Volume per atom of TiIr3O8 (Cmmm) as a function of strain along [001] under uniaxial stress, and where it meets the target

At what strain along [001] under uniaxial stress does the volume per atom of TiIr3O8 (Cmmm) come to 10.567 Å³, within 0.004 Å³? The runs below, done with PBEsol in VASP, answer this. Keep in mind that we can run it at -2, -1, 0, +1 and +2 %, and at no other setting.

The first setting tried was 0 %, and it gave 10.606 Å³. Up to now the value is too high. It is known that stretching a crystal usually gives it more volume. Following that, the search moves on to -2 %, where the result is 10.566 Å³. This result is close enough to 10.567 Å³, so no further runs are needed. The search took two runs in total. An interpolation between the runs suggests that exactly 10.567 Å³ would be reached near -1.95 %.